Search over pressure for the volume per atom of TiSi2O6 (C2)

Goal: find the pressure at which the volume per atom of TiSi2O6 (C2) reaches 11.9 Å³, within 0.2 Å³. Calculations with PBE in VASP 6.6.1. The available settings are 0, 2.5, 5, 7.5 and 10 GPa, and no others can be run.

The starting run, at 5 GPa, yields 13.0 Å³.

As pressure lowers the volume per atom, a value that is too high calls for a step toward 10 GPa. That run gives 11.8 Å³.

Close enough to the target of 11.9 Å³. Search finished.

For exactly 11.9 Å³, interpolation gives about 9.58 GPa.